## Mean nearest-neighbour distance of MgZnSe2 (R3m) as a function of biaxial strain in the (0001) plane

A target mean nearest-neighbour distance of 2.4553 Å, with a tolerance of 0.0009 Å, is set for MgZnSe2 (R3m). The required biaxial strain in the (0001) plane is located by calculations with LDA in SIESTA. The available settings are limited to -0.75, 0, +0.75 and +1.5 %.

A first run is made at 0 % and gives 2.4498 Å. The value obtained so far is too low. Since stretching a crystal usually moves its atoms apart, +0.75 % was run next, and 2.4554 Å was obtained. This is within the tolerance, and the search ends after two runs. For exactly 2.4553 Å, interpolation between the runs indicates a setting of about +0.737 %.